The biaxial strain in the (001) plane at which ZrTi2MoC4 (C2/m) reaches a target volume per atom

For ZrTi2MoC4 (C2/m), we search for the biaxial strain in the (001) plane that gives a volume per atom of 11.224 Å³ within 0.020 Å³. The calculations use PET-OMat-S in UPET. Calculations are possible at 0, +0.75, +1.5 and +2.25 % and at no intermediate or further settings.

The first run, at +0.75 %, gives 10.980 Å³. The value so far is too low. Since stretching a crystal usually gives it more volume, the next run moves to +2.25 %, which gives 11.218 Å³. The result meets the target within the tolerance, and the search stops after two runs.